The runs below seek the biaxial strain in the (010) plane at which ZrHfSn2Se8 (C2) has a volume per atom of 29.26 Å³, within 0.04 Å³. All of them were carried out with PBEsol in GPAW 26.7.0. The settings available for runs are -3, -2, -1 and 0 %, and each run uses exactly one of them.

At 0 %, the starting point, the calculation yields 30.16 Å³.

The value so far was too high, and since stretching a crystal usually gives it more volume, the search moved to -2 %, which gave 29.57 Å³.

A straight line through the last two runs reaches the target at about -3.1 %. The nearest available setting is -3 %, and the run there gives 29.26 Å³.

As this lies within the tolerance of the target, the search ended at this point.